Suppose we need the uniaxial stress of GaSe (I4/mcm) to be 0.56 GPa, to within 0.10 GPa. At which strain along [110] under uniaxial stress does that happen? Calculations with r2SCAN in VASP can tell us. For this question, the allowed settings are -2.4, -1.2, +1.2 and +2.4 %. A run at any other setting is not possible.

To begin, a run at -1.2 % yields -0.56 GPa. So far the value is too low. Since more stretching needs more tensile stress, the next setting should lie on the side this points to, so we try +2.4 %. It gives 1.01 GPa.

A straight line through the last two runs reaches the target at about +1.4 %. The nearest available setting is +1.2 %, which gives 0.54 GPa. That is within the tolerance of the target, so the search is finished.